Consider ZrWC2 (P-6m2). Calculations with PBEsol in GPAW 26.7.0 are used to find the biaxial strain in the (0001) plane at which its volume per atom equals 11.388 Å³, to within 0.040 Å³. Only the settings -1.2, 0, +1.2 and +2.4 % are open to calculation, so the search proceeds over this list alone.

We begin at 0 % and obtain 11.511 Å³. So far the value is too high. Since stretching a crystal usually gives it more volume, the next setting should lie on the side that corrects this, and we therefore try -1.2 %, which gives 11.288 Å³. Both neighbouring settings, -1.2 % and 0 %, miss the target of 11.388 Å³, one from each side, and neither comes within the tolerance. We therefore take the closer, -1.2 %, with 11.288 Å³. A linear estimate between the two results suggests that the target would be met at about -0.7 %, a setting not among those available.